**Searching crystals that contain potassium for a chosen maximum zone-centre phonon frequency without LO shift**

The task is to find which of 16 crystals that contain potassium has a maximum zone-centre phonon frequency without LO shift of 1069.4 cm⁻¹, within 40.0 cm⁻¹. We shall calculate the maximum zone-centre phonon frequency without LO shift with PBEsol in GPAW 26.7.0, taking one candidate after another. Earlier calculations give the volume per atom for every candidate, as shown here.

| candidate | volume per atom (Å³) |
|---|---|
| CsKSnF6 (P3m1) | 17.50 |
| CsKPtF6 (F-43m) | 18.39 |
| KHfPBr2 (P-6m2) | 30.35 |
| K2IBrO6 (Cm) | 16.93 |
| KSnBi (P6_3mc) | 37.54 |
| KSn2AsBr2 (P-6m2) | 29.96 |
| RbKO (P4/nmm) | 23.51 |
| K2S (antifluorite) | 32.64 |
| K2MgH2F2 (I4/mmm) | 15.42 |
| K4TeSe (R-3m) | 40.03 |
| KNa2As (Heusler) | 24.60 |
| KTiCuN2 (P-4m2) | 15.56 |
| KNaTe (P4/nmm) | 34.06 |
| KCu2Se2 (I4/mmm) | 20.68 |
| KAl2TlH8 (Cmmm) | 11.23 |
| K2Se (antifluorite) | 36.44 |

In earlier results for crystals that contain potassium, the volume per atom and the maximum zone-centre phonon frequency without LO shift mostly move in opposite directions, with a larger volume per atom going with a lower maximum zone-centre phonon frequency without LO shift. This tells us which candidate to pick.

1. First, CsKSnF6: the calculation gives 542.7 cm⁻¹.
2. Too low. Following the rule of thumb, we move to a smaller volume per atom and try KAl2TlH8 (11.23 Å³), which gives 1823.8 cm⁻¹.
3. The last two results define a straight line that reaches the target at a volume per atom of about 14.92 Å³. K2MgH2F2, with 15.42 Å³, is the closest of the remaining crystals, and it gives 1060.2 cm⁻¹.

The result is near enough to 1069.4 cm⁻¹, and this crystal is the one we wanted.